Which of 12 films with (11-20) faces has an electron affinity of 3.34 eV, to within 0.07 eV? The electron affinity is obtained candidate by candidate from PBE calculations in SIESTA 5.4.2. All structures had been relaxed with PBEsol prior to the calculations reported here.

Earlier calculations give the band gap of each candidate, as listed in the following table.

```
candidate	crystal structure	film	band gap (eV)
GaInBi2(11-20)	P3m1	4.6 Å	1.161
AlGa3AsP3(11-20)	R3m	5.8 Å	0.347
Al3In2As5(11-20)	R3m	4.1 Å	1.844
In2SbP(11-20)	R3m	4.4 Å	1.609
Si2GeSnC2(11-20)	P3m1	5.2 Å	0.000
Al2GaAsP2(11-20)	P3m1	5.9 Å	0.356
ZnPtAs2(11-20)	R3m	4.0 Å	0.404
Cd5TeSeS3(11-20)	R3m	4.2 Å	2.347
K4ZnP2(11-20)	R-3m	5.6 Å	1.016
AlH3(11-20)	R-3c	8.8 Å	2.165
ZnHgSe2(11-20)	P3m1	4.1 Å	2.385
ZnSiN2(11-20)	R3m	4.6 Å	1.029
```

In earlier work on films with (11-20) faces, crystals with a larger band gap were mostly found to have a smaller electron affinity. The search uses this tendency to select candidates.

The initial calculation, for AlGa3AsP3(11-20), yields 4.93 eV. As the result exceeds the target, the next candidate has a larger band gap. This is In2SbP(11-20), at 1.609 eV, which gives 3.33 eV. This crystal thus meets the target of 3.34 eV within the tolerance and ends the search after two runs.